We want to find the biaxial strain in the (001) plane that brings the volume per atom of Nb2AlCu (Pmmm) to 15.39 Å³, within 0.02 Å³. The volume per atom is calculated with WC, using GPAW. Runs are possible at -1, 0, +1 and +2 % and at no other setting.

At 0 %, the first calculation gives 15.52 Å³. With the result too high, the choice of the next setting follows from the fact that stretching a crystal usually gives it more volume. Running -1 % gives 15.38 Å³. That is within the accepted range of the target, so the search finishes here. By interpolation between the runs, the setting for exactly 15.39 Å³ is about -0.93 %.